# Finding the right biaxial strain in the (001) plane for a chosen maximum zone-centre phonon frequency without LO shift in BAs (zinc blende)

At which biaxial strain in the (001) plane does the maximum zone-centre phonon frequency without LO shift of BAs (zinc blende) reach 702.06 cm⁻¹, to within 3.00 cm⁻¹? Calculations with PBEsol in GPAW 26.7.0 can answer that. The calculations can only be run at a fixed set of settings: -1.5, 0, +1.5 and +3 %.

The first run, at +1.5 %, gives 680.45 cm⁻¹.
This lies below the target. A second run at 0 % is needed to find the direction, and it gives 694.88 cm⁻¹.
The direction was right but the distance was not, so -1.5 % comes next, with a result of 710.49 cm⁻¹.
Neither -1.5 % nor 0 % lands within the tolerance, although these neighbouring settings give results on either side of 702.06 cm⁻¹. The nearer one is 0 %, with 694.88 cm⁻¹. Interpolating in a straight line, the target would be reached at about -0.7 %.